We are looking among 14 crystals that contain oxygen for one with a maximum lasting d-shell moment of 0.944 μB, give or take 0.100 μB. Each candidate is calculated separately with PBEsol+DMFT in w2dynamics. The atoms sit where a prior PBEsol relaxation put them. The calculations assume a paramagnet at 600 K. The table shows the maximum instantaneous d-shell moment of every candidate, taken from earlier calculations.

| candidate | structure | max. instantaneous moment of a d shell (μB) |
|---|---|---|
| NiWO4 | P2/c | 1.9 |
| Ba2MnCu2Se2O2 | I4/mmm | 4.7 |
| VSnO4 | Pmn2_1 | 1.5 |
| YCuO3 | cubic perovskite | 1.0 |
| NbO2 | P4_2/mnm | 1.4 |
| Ca2CuO3 | Immm | 0.9 |
| MgVO2 | C2/m | 2.9 |
| SrMnSO6 | P312 | 3.2 |
| Fe2As2O7 | C2/m | 3.9 |
| LiCuIr2O6 | R3 | 1.0 |
| VSiO2 | R-3m | 1.8 |
| SrMnWO6 | P312 | 3.2 |
| LaCuO3 | cubic perovskite | 0.9 |
| BaCu3O4 | Cmmm | 0.9 |

In earlier results for crystals that contain oxygen, the maximum lasting d-shell moment was mostly larger where the maximum instantaneous d-shell moment was larger. This tells us which candidate to try next.

First up is LaCuO3, which gives 0.088 μB. Since that is too low, we choose VSnO4, with a larger maximum instantaneous d-shell moment of 1.5 μB, and obtain 0.969 μB. That is close enough to 0.944 μB. This crystal is the answer, and the search took two runs.